Among 12 crystals that contain arsenic, we want the one that reaches a band gap of 1.847 eV, within 0.060 eV. We compute the band gap with G0W0@PBE in ABINIT, one crystal after another. The geometry comes from another method: we relax each crystal structure with r2SCAN before computing anything else.

Here is the mean atomic mass for all the candidates, known before we begin:

| candidate | structure | mean atomic mass (u) |
|---|---|---|
| GaAs | wurtzite | 72 |
| KMgAs | P4/nmm | 46 |
| In3AsP2 | P3m1 | 80 |
| AgAsO3 | R3m | 46 |
| ScNiAs | half-Heusler | 60 |
| KSnAs | P6_3mc | 78 |
| BAs | zinc blende | 43 |
| Ca2AsI | P3m1 | 70 |
| GaInAsP | Pmm2 | 73 |
| BAs | wurtzite | 43 |
| Li3As | Fm-3m | 24 |
| AlBAsN | P3m1 | 32 |

For crystals that contain arsenic, earlier results tell us something useful: when the mean atomic mass is higher, the band gap is mostly smaller. So we let the mean atomic mass steer the search.

We try Li3As first and find 1.936 eV. The result is above the target, so we go for a higher mean atomic mass. With BAs (zinc blende), at 43 u, we get 1.830 eV. This crystal fits 1.847 eV, and the search ends here after two runs.